This search covers 13 crystals of space group Cm. The target is an effective hole mass of 0.320 mₑ, with a tolerance of 0.040 mₑ, and I calculate the candidates singly with PBE in SIESTA.

Before choosing, I collected the band gap of each candidate from earlier calculations, as shown in the following table.

```
candidate	band gap (eV)
Al3Ga3In2N8	1.291
Si4GeC5	1.406
HfSi4C5	1.339
Zn3Cd5Te8	0.684
AlGa4SbP4	0.695
Li3AlGaInO6	3.033
Al2In3As2P3	0.896
Mg8TeSeS6	1.828
NbVO5	1.661
GaInS3	0.730
AlB5Sb6	0.361
Zn3Cd5S8	1.351
Al8AsP7	1.480
```

Among crystals of space group Cm, earlier results show that a larger band gap mostly goes with a larger effective hole mass. I let this guide which candidate to try.

Starting with HfSi4C5, I get 0.942 mₑ for the effective hole mass. Since the result is too high, I moved to Zn3Cd5Te8, whose band gap is smaller at 0.684 eV. The result is 0.166 mₑ. A straight line through the last two results puts the target at a band gap of about 0.814 eV. Of the remaining candidates, Al2In3As2P3 comes nearest (0.896 eV), and it gives 0.398 mₑ. From a linear estimate over the last two runs, the band gap should be about 0.825 eV. The closest remaining candidate is GaInS3 at 0.730 eV, which gives 1.093 mₑ. The result for GaInS3 moved away from the target, against the rule of thumb, so the band gap is not all that counts. I continue the search. Since the result is too high, I moved to AlGa4SbP4, whose band gap is smaller at 0.695 eV. The result is 0.282 mₑ. With this result, I have found the crystal I was looking for, after five runs.